# A search over the pressure for the minimum direct gap of KLiNb2O6 (R32)

The target is a minimum direct gap of 2.030 eV for KLiNb2O6 (R32), with a tolerance of 0.010 eV, and the setting to be varied is the pressure. The calculations are done with PBEsol in VASP. Runs can be carried out only at 0, 4, 8 and 16 GPa, so the answer has to be found among these settings.

The first calculation, at 0 GPa, gives 1.941 eV. With the first run at an extreme setting and its value too low, all remaining choices lay on one side. Of these, 8 GPa was taken next. Its result was 2.103 eV. The last two runs define a straight line that crosses the target at about 4.4 GPa. Of the available settings, 4 GPa is closest, and it yields 2.036 eV. This result lies close enough to the target, so no further runs are needed.